This memo sets out a search among 15 crystals that contain molybdenum for a volume per atom of 15.50 Å³ within 0.30 Å³, calculating one candidate at a time with PBE in VASP. Each candidate's mean atomic mass is known in advance, as shown here.

```
candidate,structure,mean atomic mass (u)
ZrHfW2Mo2,Imm2,138.2
Re2MoO9,Cmmm,51.0
WMo3N2,Imm2,83.3
ZrMo5N6,C2/m,54.6
TaRe2Mo2P5,Amm2,90.0
Ti2WMoSi8,C222,50.0
TiAl5CoMo,P4/mmm,42.2
TaMo3As4,P-6m2,96.1
Cr2FeMo3B,Fd-3m,65.5
Ta2Nb2RuMoN6,P-6,69.1
VMo3Si4Ge4,Imm2,61.8
NbMoTe3,P2_1/m,114.3
AlWMo2,Imm2,100.7
W4MoAs4C,P3m1,114.3
WMo,Cmme,139.9
```

Earlier results for crystals that contain molybdenum show that those with a higher mean atomic mass mostly have a larger volume per atom. This guides the choice of candidates. Cr2FeMo3B was calculated first and gives 12.72 Å³. The value falls short of the target. We therefore moved to TaRe2Mo2P5, whose mean atomic mass is higher at 90.0 u, and obtained 14.69 Å³. The straight line through the two latest results meets the target at a mean atomic mass of about 100.1 u. Among the remaining crystals AlWMo2, with 100.7 u, is closest, and its result is 15.64 Å³. This crystal meets the requirement, and no further candidates need checking.